We look among 12 crystals that contain aluminium for one whose band gap is 0.64 eV, to within 0.06 eV. Each candidate is calculated separately with PBE+D3(BJ) in GPAW. Before these calculations, the structures had been relaxed with r2SCAN. The table lists the known mean atomic mass of each candidate.

```
candidate      structure  mean atomic mass (u)
Al5GaSb6              Cm                    78
GaAlSb2               Cm                    85
Al2AsP                Pm                    40
AlGa3Sb3As            Cm                    85
Al2GaInSb2As2         Pm                    79
Al3Sb2As            Imm2                    67
AlGaAsP             Pmm2                    51
AlInSbAs              Pm                    85
AlAgTe2            I-42d                    98
AlGa3AsP3             Cm                    50
AlGa2In2As5           Cm                    77
AlGaInSb2As         C222                    88
```

Earlier results on crystals that contain aluminium link the two properties. Where the mean atomic mass is higher, the band gap is mostly smaller, and this guides which candidate to try.

The first crystal calculated is Al5GaSb6. Result: 1.00 eV. Too high, so we go to a higher mean atomic mass: AlGaInSb2As (88 u), which gives 0.00 eV. The result is below the target, so we move to a lower mean atomic mass. GaAlSb2 has 85 u and gives 0.00 eV. The value falls short. A lower mean atomic mass should help, so Al2GaInSb2As2, at 79 u. It gives 0.00 eV. After four runs, the search ends without a match. The rule behind the search, together with the results, puts the mean atomic mass of the wanted crystal between 78 u and 79 u, and no candidate we have not yet tried lies in that interval. The nearest result was for Al5GaSb6, with 1.00 eV.